**Pressure as a control on the volume per atom of GeSb2Te2Se2 (Imm2)**

The aim is to find the pressure at which GeSb2Te2Se2 (Imm2) attains a volume per atom of 27.87 Å³, to within 0.06 Å³. Calculations with PBEsol in VASP provide the answer. Only the settings 0, 0.5, 1 and 2 GPa enter the calculations, so the answer must come from among them.

The first run, at 0 GPa, gives 28.54 Å³.

The current result is too high, and pressure lowers the volume per atom. The next run therefore uses 1 GPa and yields 27.87 Å³.

The value now falls within the tolerance, which ends the search after two runs.